Strain along [1-100] under uniaxial stress required for a given uniaxial stress of CuAuSn2 (P-3m1)

Calculations with PBE in VASP determine which strain along [1-100] under uniaxial stress brings the uniaxial stress of CuAuSn2 (P-3m1) to -0.561 GPa, within 0.060 GPa. Runs are possible only at the following settings: -1.5, -0.75, +0.75 and +1.5 %.

At +1.5 %, the first calculation yields 0.571 GPa. So far the result is too high. It is known that more stretching needs more tensile stress. The next setting is therefore -0.75 %, and it yields -0.242 GPa.

Fitting a straight line to the last two results puts the target near -1.63 %. The run is made at -1.5 %, the nearest available setting, and gives -0.555 GPa. That lies within the tolerance, so no further run is needed. Total: three runs.

The following table records each run in the sequence in which it was performed.

| strain (%) | uniaxial stress (GPa) |
|---|---|
| 1.5 | 0.571 |
| -0.75 | -0.242 |
| -1.5 | -0.555 |